The question is which of 12 crystals that contain niobium has a density of states near the Fermi level of 1.17 states/eV per atom, within 0.03 states/eV per atom. The density of states near the Fermi level is calculated with PBEsol in Elk, one candidate at a time. Before these calculations, the structures were relaxed with r2SCAN. The candidates and their known mean atomic mass are these:

| candidate | structure | mean atomic mass (u) |
|---|---|---|
| HfNbB4 | P6/mmm | 52 |
| ScNbC2 | R-3m | 40 |
| NbS | NiAs type | 62 |
| Nb2Cr2CN | P4mm | 53 |
| HfNbW2Si4 | Pmm2 | 94 |
| Nb3W2 | Fmmm | 129 |
| Nb3AlCu2 | P4/mmm | 72 |
| NbVC2 | R-3m | 42 |
| Nb6CoCu | Pm-3 | 85 |
| NbW2 | cubic Laves | 154 |
| Nb3Sn | Cu3Au type | 99 |
| Hf2NbVC4 | Pmmm | 69 |

In crystals that contain niobium, as earlier results show, the density of states near the Fermi level mostly rises with the mean atomic mass, being higher where the mean atomic mass is higher, and the choice follows this. Starting with ScNbC2, the result is 0.16 states/eV per atom. Since the result is too low, NbW2 is taken next, with its higher mean atomic mass of 154 u. It gives 1.15 states/eV per atom. This is the crystal in question, and no further candidates need be examined.